We ask at which share of As replaced by N the formation energy of Al2Ga3InAs6 (P31m) reaches -0.83 eV/atom, within 0.02 eV/atom, and answer this with calculations using PBEsol in VASP. We restrict the runs to 0, 33.3, 66.7, 83.3 and 100 %, and no intermediate settings are computed.

We begin at 83.3 % and obtain -0.62 eV/atom.

The first value is too high, but the way down is not yet clear. A run at 66.7 % gives -0.50 eV/atom.

The step takes us away from the target, so the next run goes the opposite way, to 100 %, and yields -0.82 eV/atom.

This is within the tolerance of the target value, so the search ends.

For reference, the table below gives the full sequence of runs described so far.

```
share replaced (%),formation energy (eV/atom)
83.3,-0.62
66.7,-0.50
100,-0.82
```